This search goes through 8 crystals of two elements to find a net spin moment per atom of 1.418 μB, within 0.040 μB. One candidate is calculated at a time, using HLE17 in VASP. Before these calculations, the structures had been relaxed with PBEsol. Known values of the density of states near the Fermi level, from earlier calculations, are listed for each candidate below.

| candidate | structure | DOS within 0.2 eV of the Fermi level (states/eV per atom) |
|---|---|---|
| Mn3B4 | Immm | 0.28 |
| Co8Pt | I4/mmm | 0.78 |
| Al3Co4 | I4/mmm | 0.62 |
| AlCo3 | Cu3Au type | 0.61 |
| VO2 | rutile | 0.44 |
| Al3Fe4 | I4/mmm | 0.42 |
| Mn3Ga4 | Immm | 0.45 |
| Fe3N | P-6m2 | 0.99 |

Previous results for crystals of two elements suggest a link: a higher density of states near the Fermi level mostly comes with a larger net spin moment per atom. The choice of candidates follows this.

The search starts with Mn3B4, which gives 1.043 μB.

Since the value is too low, Mn3Ga4 is chosen next for its higher density of states near the Fermi level, 0.45 states/eV per atom. It gives 1.417 μB.

This is the crystal the search was aiming for.